### Finding a suitable electron affinity among films that contain aluminium

The question was which of 14 films that contain aluminium would reach an electron affinity of 4.053 eV, to within 0.050 eV. To answer it, the electron affinity was calculated for one candidate after another with PBE, using VASP 6.6.1. From earlier calculations, the band gap of every candidate was already known. These values are listed below.

<table>
<tr><th>candidate</th><th>crystal structure</th><th>film</th><th>band gap (eV)</th></tr>
<tr><td>AlGa2N3(010)</td><td>Imm2</td><td>19.1 Å</td><td>2.00</td></tr>
<tr><td>AlB2N3(100)</td><td>I-4m2</td><td>5.4 Å</td><td>2.16</td></tr>
<tr><td>MgAlGaO4(11-20)</td><td>R3m</td><td>6.3 Å</td><td>2.46</td></tr>
<tr><td>AlGaCu2O4(010)</td><td>C2/m</td><td>4.4 Å</td><td>0.80</td></tr>
<tr><td>Ga3AlAs4(010)</td><td>Cm</td><td>8.1 Å</td><td>1.42</td></tr>
<tr><td>AlP(110)</td><td>zinc blende</td><td>11.7 Å</td><td>1.28</td></tr>
<tr><td>GaAlN2(010)</td><td>Cm</td><td>6.3 Å</td><td>2.18</td></tr>
<tr><td>AlInBi2(11-20)</td><td>R-3m</td><td>4.3 Å</td><td>0.17</td></tr>
<tr><td>ScAlO3(11-20)</td><td>R-3</td><td>7.6 Å</td><td>3.40</td></tr>
<tr><td>Y2Al2SO5(11-20)</td><td>–</td><td>11 Å, S at the surface</td><td>3.25</td></tr>
<tr><td>AlInCu2O4(11-20)</td><td>P-3m1</td><td>7.8 Å</td><td>0.30</td></tr>
<tr><td>AlIn3P4(010)</td><td>Cm</td><td>8.3 Å</td><td>1.47</td></tr>
<tr><td>AlGa3Bi2As2(010)</td><td>Cm</td><td>10.8 Å</td><td>0.41</td></tr>
<tr><td>Al2CO(11-20)</td><td>P-6m2</td><td>6.9 Å</td><td>2.25</td></tr>
</table>

Among films that contain aluminium, a larger band gap had mostly come with a smaller electron affinity in earlier results, so this trend was followed when picking candidates.

The first candidate was ScAlO3(11-20), with a calculated electron affinity of 2.924 eV.

To bring the value up, a candidate with a smaller band gap was needed. The choice was AlGaCu2O4(010), at 0.80 eV, and its result was 3.952 eV.

A linear estimate from the last two results placed the target at a band gap of about 0.54 eV. The nearest candidate left was AlGa3Bi2As2(010) (0.41 eV), which gave 4.087 eV.

This crystal was therefore the one sought, found after three runs.